### Screening crystals of four elements for a chosen net spin moment per atom

Which of 13 crystals of four elements has a net spin moment per atom of 1.647 μB, within 0.050 μB? We calculate the net spin moment per atom one candidate at a time with optB88-vdW in VASP 6.6.1. Geometries were taken from an earlier relaxation with PBEsol. Earlier calculations provide the following values of density of states near the Fermi level for the candidates.

```
candidate    structure  DOS within 0.2 eV of the Fermi level (states/eV per atom)
Mn2ZnNi4Si        R-3m                                                      0.629
Hf2VRu3Si3        Amm2                                                      0.626
BaNbMnSb2        I-4m2                                                      0.555
Fe2Ni2PdPt3       Pmmm                                                      0.938
Mn3Co3Ni2N2       P4mm                                                      1.180
BaNbMnAs2        I-4m2                                                      0.493
Mn2CdGeO6        P-3m1                                                      0.369
TiMnSi2Pb2        C2/m                                                      0.712
Fe2CoNi4Pd        Pmmm                                                      0.678
Ta2VRu3Si3        Amm2                                                      0.758
MnFe2Ni2Pt3       Pmmm                                                      0.905
MnFe2Co5Pt2       P4mm                                                      1.005
BaNbMnBi2        I-4m2                                                      0.520
```

Earlier results for crystals of four elements show that a higher density of states near the Fermi level mostly goes with a larger net spin moment per atom. This guides the choice. The first candidate is Mn2ZnNi4Si. Its net spin moment per atom comes out as 0.970 μB. Since the result is too low, the next candidate has a higher density of states near the Fermi level: MnFe2Ni2Pt3, at 0.905 states/eV per atom, giving 1.411 μB. A straight line through the last two results puts the target at a density of states near the Fermi level of about 1.053 states/eV per atom. Of the remaining crystals, MnFe2Co5Pt2 comes nearest (1.005 states/eV per atom). It gives 1.656 μB. That is the crystal we were after. The search ends.